Finding the pressure that gives ZnF2 (rutile) a wanted maximum zone-centre phonon frequency without LO shift

The task is to find the pressure at which the maximum zone-centre phonon frequency without LO shift of ZnF2 (rutile) reaches 529.17 cm⁻¹, within 4.00 cm⁻¹. We answer it with PBEsol calculations in GPAW. Here the available settings are 0, 3, 6, 9 and 12 GPa, and results exist for no others.

The first run, at 9 GPa, gives 570.15 cm⁻¹. That lies above the target. To learn which way to move, we add a run at 12 GPa, which gives 587.00 cm⁻¹. A linear estimate based on the last two runs gives about 1.7 GPa. The nearest possible setting, 3 GPa, yields 530.26 cm⁻¹. This meets the target of 529.17 cm⁻¹ within the tolerance, which ends the search.

In order of execution, the runs just described are summarised below.

| pressure (GPa) | max. phonon at Γ, no LO shift (cm⁻¹) |
|---|---|
| 9 | 570.15 |
| 12 | 587.00 |
| 3 | 530.26 |